# Choice of biaxial strain in the (001) plane for a required mean nearest-neighbour distance in Al7Ni (C2/m)

Task: find the biaxial strain in the (001) plane at which the mean nearest-neighbour distance of Al7Ni (C2/m) reaches 2.660 Å, within 0.001 Å. Calculations use MACE-MPA-0 in MACE. The calculations cover -2.25, -1.5, -0.75 and 0 %. No other settings are available.

Run 1 at 0 % gives 2.679 Å. The last result was too high. The next step follows because stretching a crystal usually moves its atoms apart. It is −1.5 %, which gives 2.667 Å. A straight line through the last two runs reaches the target at about −2.37 %. The nearest available setting is −2.25 %. It gives 2.660 Å. That meets the target of 2.660 Å within the tolerance. No further runs are needed.